Searching among crystals that contain gold for a target formation energy

Here the search runs over 11 crystals that contain gold, seeking a formation energy of -0.0428 eV/atom within 0.0100 eV/atom. We compute one candidate at a time, with PBEsol in VASP.

We already have the mean atomic mass for all candidates. These values are listed here.

```
candidate           mean atomic mass (u)
AgAu2Sn (F-43m)                    155.1
CoCuAu4Sn2 (I4mm)                  143.5
NaAu4Bi2 (R-3m)                    175.5
CuAuSn2 (P-31m)                    124.5
AuPdSn6Bi2 (C2)                    143.4
LaAuSn (P6_3mc)                    151.5
Na2AuSn (F-43m)                     90.4
Li2AuAsSe4 (P-42m)                  75.2
AlCdAuS4 (R3m)                      66.4
In3Ag3Au2 (Pmm2)                   132.8
Al5AgAu6 (P3m1)                    118.7
```

In earlier results for crystals that contain gold, candidates with a higher mean atomic mass have mostly had a higher formation energy, which points the search in a useful direction.

1. The first candidate is LaAuSn, with a formation energy of -0.9037 eV/atom.
2. Since this falls short, we choose a candidate with a higher mean atomic mass, namely NaAu4Bi2 (175.5 u). Its result is -0.0472 eV/atom.

That matches -0.0428 eV/atom within the tolerance, so this crystal is the one sought, found after two runs.